The target is a lattice parameter a of 3.03 Å for HfVSiC (R3m), with a tolerance of 0.01 Å. The setting varied is pressure. Each run is a PBEsol calculation in GPAW. No setting other than 0, 5, 10 and 20 GPa is open for a run.

The search starts at 0 GPa. The result there is 3.09 Å. So far the result is too high. Since pressure usually shortens the lattice parameters, the search moves to 5 GPa. The value there is 3.06 Å. A straight line through the last two runs reaches the target at about 10.0 GPa. The nearest available setting is 10 GPa. It gives 3.03 Å. The result meets the target within the tolerance. No further runs are needed.